For Ti3SiO8 (C2/m), the question is which biaxial strain in the (001) plane yields a volume per atom of 9.86 Å³ within 0.02 Å³. Calculations with PBEsol, carried out in VASP, provide the answer. No settings other than -2, -1, 0, +1 and +2 % were considered in the runs.

Starting at 0 %, the result is 9.70 Å³.

The current value is too low, and the physics offers a clear guide here: stretching a crystal usually gives it more volume. Following this, the search turns to +1 %, where the value is 9.78 Å³.

A linear estimate from the last two results places the target near +2.0 %. We therefore run at +2 %, the closest available setting, and obtain 9.86 Å³.

With the result now inside the tolerance, the search ends. It required three runs in all.

The table below lists every run described above, in the order in which it was carried out.

| strain (%) | volume per atom (Å³) |
|---|---|
| 0 | 9.70 |
| 1 | 9.78 |
| 2 | 9.86 |